The volume per atom of Ba2TiTaO6 (P4/mmm) should come to 12.80 Å³ (tolerance 0.03 Å³). The biaxial strain in the (001) plane is varied, and each setting is calculated with PBEsol in Quantum ESPRESSO 7.5. Runs can be done only at -3, -2, -1 and 0 %.

Starting at 0 %, the calculation gives 13.13 Å³.

Stretching a crystal usually gives it more volume. With the value too high, that points to -1 % as the next setting. Result: 12.96 Å³.

Drawing a straight line through the two latest results points to roughly -1.9 %. At -2 %, the nearest setting, the value is 12.78 Å³.

This meets the target of 12.80 Å³. Search ends.

In the order they were carried out, the runs were as follows.

\begin{tabular}{lr}
\hline
strain (\%) & volume per atom (Å³) \\
\hline
0 & 13.13 \\
-1 & 12.96 \\
-2 & 12.78 \\
\hline
\end{tabular}